This search seeks the biaxial strain in the (001) plane for which the volume per atom of GaInP2 (Pmn2_1) equals 23.698 Å³ within 0.030 Å³. All runs are GFN1-xTB calculations in tblite 0.8.0. Only the settings -2.25, -1.5, -0.75 and 0 % are available for calculation.

At 0 %, the first run yields 24.019 Å³. The search has so far given a value that is too high. We used the fact that stretching a crystal usually gives it more volume to choose the next setting. That setting is -0.75 %. The result is 23.854 Å³.

A linear estimate gives about -1.46 %. The nearest setting that can be used is -1.5 %. It gives 23.683 Å³. This is within the tolerance. The search is complete.